**Change in volume per atom across tantalum-doped crystals: finding a crystal with a set value**

Suppose a change in volume per atom of 7.917 % is required, within 0.200 %. Which of 16 tantalum-doped crystals provides it? We calculate candidates one at a time, using VASP 6.6.1 with PBEsol.

Before starting, we collect the distance to the site's neighbours of each candidate from earlier calculations in a table.

| candidate | crystal structure | defect | mean distance to neighbours (Å) |
|---|---|---|---|
| HfTiSi4 | F222 | Ta-doped, cell of 36 atoms | 2.70 |
| TiVO4 | P-42_1m | Ta-doped, cell of 24 atoms | 1.98 |
| Nb2CN | P-3m1 | Ta-doped, +2% biaxial strain in the (0001) plane, cell of 36 atoms | 2.22 |
| OsO2 | P4_2/mnm | Ta-doped, cell of 24 atoms | 2.02 |
| ZrCoNiSi2 | I-4m2 | Ta-doped, cell of 25 atoms | 2.94 |
| NbO2 | I4_1/a | Ta-doped, cell of 24 atoms | 2.02 |
| HfNbO4 | P-4m2 | Ta-doped, cell of 24 atoms | 1.91 |
| ScCo3B2 | P6/mmm | Ta-doped, cell of 36 atoms | 2.80 |
| ScN | rock salt | Ta-doped, cell of 32 atoms | 2.15 |
| SnSiO4 | C222_1 | Ta-doped, cell of 24 atoms | 1.85 |
| NbSi2 | P6_422 | Ta-doped, cell of 27 atoms | 2.69 |
| VCoSb | half-Heusler | Ta-doped, cell of 24 atoms | 2.47 |
| NbSiAs | P4/nmm | Ta-doped, cell of 24 atoms | 2.68 |
| Zr2HfTiO8 | I-4 | Ta-doped, cell of 48 atoms | 1.90 |
| NbAs | I4_1md | Ta-doped, cell of 36 atoms | 2.61 |
| ZrPtGe | half-Heusler | Ta-doped, cell of 24 atoms | 2.57 |

Among tantalum-doped crystals, earlier results show that the change in volume per atom is mostly smaller where the distance to the site's neighbours is larger. This rule guides the search. The first candidate is Ta-doped NbAs, whose change in volume per atom comes out as -0.022 %. As the value falls short of the target, the next candidate should have a smaller distance to the site's neighbours. This is Ta-doped SnSiO4, at 1.85 Å, which gives 7.974 %. This is the crystal we were looking for, so the search ends.